Among crystals of space group R3m that contain phosphorus, a crystal with the wanted band gap

We want to find which of 9 crystals of space group R3m that contain phosphorus has a band gap of 0.583 eV, within 0.040 eV. We calculate the band gap for one candidate at a time with r2SCAN in GPAW 26.7.0. The calculations use crystal structures that we relax beforehand with PBE. The following table gives the mean atomic mass for each candidate, which is known before the search.

| candidate | mean atomic mass (u) |
|---|---|
| Al2AsP | 40 |
| AlGaSbP | 62 |
| K4ZnAsP | 47 |
| Ga2AsP | 61 |
| GaInAsP | 73 |
| GaAuAsP | 93 |
| AlBP2 | 25 |
| In2AsP | 84 |
| AlGa3SbAsP2 | 62 |

For crystals of space group R3m that contain phosphorus, earlier results link a higher mean atomic mass to a smaller band gap in most cases, and this guides the choice.

We begin the search with Ga2AsP. Its band gap comes out as 1.227 eV. Since the last value is too high, the next candidate is In2AsP, with a higher mean atomic mass of 84 u. We obtain 0.268 eV. A linear estimate from the last two results points to a mean atomic mass of about 76 u. GaInAsP comes closest among those left, with 73 u, and gives 0.565 eV. This matches 0.583 eV within the tolerance, so the search ends here after three runs.